The biaxial strain in the (001) plane at which NaInO (P4/mmm) reaches a target strain normal to the plane

The question is which biaxial strain in the (001) plane gives NaInO (P4/mmm) a strain normal to the plane of −0.235 %, within 0.030 %. It is answered by calculations with PBE, carried out in SIESTA 5.4.2. Calculations are available only at the following settings: -1.5, -0.75, +0.75 and +1.5 %.

A first calculation at −1.5 % gives 0.267 %. It is known that a crystal that is stretched in a plane usually gets thinner across it. With the current value too high, the next run therefore uses −0.75 % and returns 0.141 %. A straight line through the last two runs reaches the target at about +1.49 %. The nearest available setting is +1.5 %, which gives −0.248 %. The result agrees with the target of −0.235 % within the tolerance, so the search stops here.

The table below lists every run described above, in the order in which it was carried out.

| strain (%) | normal strain (%) |
|---|---|
| −1.5 | 0.267 |
| −0.75 | 0.141 |
| 1.5 | −0.248 |